We determine the strain along [0001] under uniaxial stress for which the volume per atom of KTiPCl (R3m) equals 21.390 Å³ within 0.020 Å³, and we do so by running PBEsol calculations in Quantum ESPRESSO 7.5. Our runs are limited to the settings -4.5, -3, -1.5 and 0 %.

The first run, at -1.5 %, gives 21.603 Å³.

The current value is too high, and stretching a crystal usually gives it more volume. The next setting is therefore -4.5 %. It returns 21.394 Å³. Since the value is within the tolerance, the search ends.